### Matching a required transverse speed of sound within crystals that contain hafnium

The transverse speed of sound is to be calculated, candidate by candidate, for 9 crystals that contain hafnium until one matches 3.916 km/s within 0.090 km/s. All runs use PET-OMAD-S in UPET 0.3.1. The mean atomic mass of each candidate is already known and listed below.

```
candidate  structure  mean atomic mass (u)
Zr3HfSi4          Pm                    71
HfTeS          F-43m                   113
HfAl            Cmcm                   103
Hf4CN3          C2/c                    96
HfSnTe4          I-4                   135
HfNbAl6         Cmmm                    54
MgHfBi2         R-3m                   155
HfH2          I4/mmm                    60
HfMoN          I-4m2                    96
```

The choice of the next candidate follows a trend seen in earlier results for crystals that contain hafnium: a higher mean atomic mass mostly accompanies a lower transverse speed of sound.

First, Hf4CN3 is calculated, yielding 3.460 km/s. This is too low, so a crystal with a lower mean atomic mass follows: Zr3HfSi4, with 71 u. It gives 3.624 km/s. The value is too low. Next comes HfH2, with a lower mean atomic mass of 60 u, giving 1.616 km/s. HfH2 departs from the rule of thumb, as its result lies further from the target. Factors beyond mean atomic mass play a role. To raise the result, the search moves to a lower mean atomic mass with HfNbAl6 (54 u), which gives 3.950 km/s. With the target of 3.916 km/s met, this crystal is the one sought, found after four runs.